## Finding the shear strain between [0001] and [11-20] that gives Si3N4 (P31c) a target band gap

For Si3N4 (P31c), we look for the shear strain between [0001] and [11-20] that gives a band gap of 5.25 eV within 0.01 eV, using r2SCAN calculations in VASP 6.6.1. The setup permits runs at 0, +1.8, +3.6 and +5.4 %. No intermediate or further settings enter the calculation.

At 0 %, the first calculation yields 5.34 eV. The value from the first run is too high. That run used an extreme setting, so the search moves to the one side left open and tries +1.8 %. The result is 5.30 eV.

A straight line through the two latest runs points to about +4.0 %. The closest available setting, +3.6 %, returns 5.24 eV. This is close enough to the target of 5.25 eV, and the protocol ends after three runs.